Which strain along [110] under uniaxial stress gives ZrO2 (P4_2/nmc) a minimum optical phonon frequency of 105.5 cm⁻¹, within 2.0 cm⁻¹, is the question here, and calculations with PBEsol in VASP 6.6.1 settle it. Only the settings 0, +1, +2 and +3 % enter the calculations, so the answer must come from among them.

At 0 %, the first calculation yields 117.5 cm⁻¹. With the first run at the edge of the range and its value too high, every remaining candidate lies on one side. The search turns to +2 % and obtains 93.1 cm⁻¹. A linear estimate places the target at about +1.0 %. Taking the nearest available setting, +1 %, we obtain 106.3 cm⁻¹. With this result inside the tolerance, the search concludes.